One candidate at a time, PBE calculations in Quantum ESPRESSO 7.5 give the minimum direct gap of 11 crystals that contain selenium, until one reaches 0.64 eV within 0.10 eV. The structures used here had first been relaxed with PBEsol.

The table below gives the known mean atomic mass of every candidate.

<table>
<tr><th>candidate</th><th>mean atomic mass (u)</th></tr>
<tr><td>Mg2SeS (R-3m)</td><td>39.9</td></tr>
<tr><td>Pb3TeSeS (I4mm)</td><td>143.4</td></tr>
<tr><td>Mg5Te3Se2 (I-4m2)</td><td>66.2</td></tr>
<tr><td>Y2Se2S (P-6m2)</td><td>73.6</td></tr>
<tr><td>MgCd2Se3 (P3m1)</td><td>81.0</td></tr>
<tr><td>Zn3CdSe4 (Pm)</td><td>78.1</td></tr>
<tr><td>Ba2TeSeO6 (Pm)</td><td>57.7</td></tr>
<tr><td>TlBiTeSe (R3m)</td><td>155.0</td></tr>
<tr><td>BeCdTeSe (P3m1)</td><td>82.0</td></tr>
<tr><td>Mg3Se2S (Cmc2_1)</td><td>43.8</td></tr>
<tr><td>Pb4Te2SeS (P2/m)</td><td>149.4</td></tr>
</table>

Within crystals that contain selenium, earlier results link a higher mean atomic mass to a smaller minimum direct gap in most cases. This points the search to the next candidate.

Starting with Y2Se2S, we obtain a minimum direct gap of 1.64 eV.

Too high. The next candidate should have a higher mean atomic mass, so we take BeCdTeSe (82.0 u). Its result is 0.51 eV.

The last two results, joined by a straight line, reach the target at a mean atomic mass of about 81.0 u. Next comes MgCd2Se3, the closest left at 81.0 u, which gives 1.04 eV.

No crystal meeting the condition was found in three runs. Taken together with the guiding rule, the results narrow the wanted mean atomic mass to the interval between 81.0 u and 82.0 u. The untried candidates all lie outside it, so the search ends. The closest value obtained was 0.51 eV, for BeCdTeSe.